At which biaxial strain in the (001) plane does the volume per atom of PtSnS4 (P2/m) come to 20.72 Å³, within 0.06 Å³? This was answered with PBE+D3(BJ) calculations in VASP. Runs were possible only at -2, -1, 0, +1 and +2 %.

A first calculation at 0 % returned 20.03 Å³. It is known that stretching a crystal usually gives it more volume. Because the current value was too low, +1 % was chosen next. It gave 20.35 Å³. From a straight line through the last two points, the target lay at about +2.2 %. A run at the nearest available setting, +2 %, returned 20.68 Å³. This was within the tolerance, and the search for 20.72 Å³ ended after three runs.